Sought is the biaxial strain in the (001) plane at which ScNbPb2O6 (Amm2) has a volume per atom of 14.04 Å³, within 0.03 Å³. Calculations with PBEsol in VASP 6.6.1 are used. Only -2, -1, 0, +1 and +2 % are supported as settings for new runs.

At +1 %, a value of 13.88 Å³ is obtained. It is known that stretching a crystal usually gives it more volume. With the current value too low, +2 % was therefore chosen next, and 14.06 Å³ was obtained. Since the target is reached within the tolerance, the search is complete.